To identify which of 9 crystals that contain germanium has a bulk modulus of 185 GPa, within 5 GPa, candidates are calculated singly with PET-OMat-S in UPET 0.3.1. The table lists the formation energy of the candidates, as obtained in earlier calculations.

| candidate | structure | formation energy (eV/atom) |
|---|---|---|
| Zn2GeSnAs4 | Ama2 | -0.1401 |
| Mn3Ge | Pm-3n | -0.0886 |
| Mo3Si4Ge2 | C2/m | -0.3446 |
| VWSi2Ge2 | Cmmm | -0.1810 |
| Zn3Si2GeC3S3 | P31m | -0.1001 |
| NbGe3 | Pm-3n | 0.0628 |
| Ni2Pd2Ir4Si5Ge3 | Pm | -0.5074 |
| Si4GeSn5 | Imm2 | 0.1223 |
| SiGe8SnC2 | Cm | 0.3411 |

Among crystals that contain germanium, those with a higher formation energy have mostly had a lower bulk modulus in earlier results, and the search uses this as a guide. Candidate 1 is NbGe3, and the result is 113 GPa. This is below the target, so the next candidate has a lower formation energy: Mo3Si4Ge2, with a formation energy of -0.3446 eV/atom. It gives 184 GPa. This crystal therefore meets the criterion, and the search stops after two runs.